The aim is to find, among 12 point defects in crystals that contain oxygen, a crystal with a change in volume per atom of 1.350 %, to within 0.200 %. Each candidate is calculated in turn with PET-OMAD-S+D3(BJ) in UPET 0.3.1. For each candidate, the distance to the site's neighbours is already known from earlier calculations:

```json
[
  {"candidate": "CdMoTeO6", "crystal structure": "P-42_1m", "defect": "Zn-doped, cell of 36 atoms", "mean distance to neighbours (Å)": 2.00},
  {"candidate": "SiGe3O8", "crystal structure": "Pmmm", "defect": "Ga-doped, cell of 48 atoms", "mean distance to neighbours (Å)": 1.91},
  {"candidate": "ZnGaNO", "crystal structure": "Pca2_1", "defect": "Ti-doped, cell of 32 atoms", "mean distance to neighbours (Å)": 1.90},
  {"candidate": "Cu2O", "crystal structure": "Pn-3m", "defect": "12.5% N", "mean distance to neighbours (Å)": 1.78},
  {"candidate": "Ga3InCu4O8", "crystal structure": "P2/m", "defect": "Si-doped, cell of 32 atoms", "mean distance to neighbours (Å)": 1.84},
  {"candidate": "Y2O3", "crystal structure": "P-3m1", "defect": "La-doped, cell of 45 atoms", "mean distance to neighbours (Å)": 2.47},
  {"candidate": "Mg5ZnO6", "crystal structure": "C2/m", "defect": "In-doped, cell of 24 atoms", "mean distance to neighbours (Å)": 2.20},
  {"candidate": "MgZn3Cd2O6", "crystal structure": "C2", "defect": "12.5% Sb", "mean distance to neighbours (Å)": 2.12},
  {"candidate": "Bi2SiO5", "crystal structure": "Cmc2_1", "defect": "S-doped, cell of 32 atoms", "mean distance to neighbours (Å)": 2.05},
  {"candidate": "Ba2ScNbO6", "crystal structure": "Fm-3m", "defect": "8.33% Cl", "mean distance to neighbours (Å)": 2.37},
  {"candidate": "K3TaO8", "crystal structure": "I-42m", "defect": "Rb-doped, cell of 24 atoms", "mean distance to neighbours (Å)": 2.75},
  {"candidate": "Ba2TiSnO6", "crystal structure": "Amm2", "defect": "Zr-doped, cell of 40 atoms", "mean distance to neighbours (Å)": 2.06}
]
```

Guide for the choice: in earlier results for point defects in crystals that contain oxygen, crystals with a larger distance to the site's neighbours have mostly had a larger change in volume per atom. Starting with Rb-doped K3TaO8, I obtain 2.465 %. Above the target, so the next candidate should have a smaller distance to the site's neighbours. La-doped Y2O3, at 2.47 Å, gives 1.339 %. That puts it within the tolerance of the target, so this is the crystal sought, found after two runs.